## Volume per atom of MnB2 (P6/mmm) as a function of biaxial strain in the (0001) plane

The question is at which biaxial strain in the (0001) plane the volume per atom of MnB2 (P6/mmm) reaches 7.168 Å³, within 0.030 Å³. We answer it with AM05 calculations in VASP. Keep in mind that the calculations are available at -3, -1.5, 0, +1.5 and +3 % and at no other settings.

Run 1 is at 0 % and yields 7.388 Å³.

At this point the result is too high. It is known that stretching a crystal usually gives it more volume. Following that, the next run uses -3 %, and the value there is 7.149 Å³.

This falls inside the tolerance, so no further runs are needed. In total the search took two runs.

For reference, interpolating between the runs puts exactly 7.168 Å³ at about -2.76 %.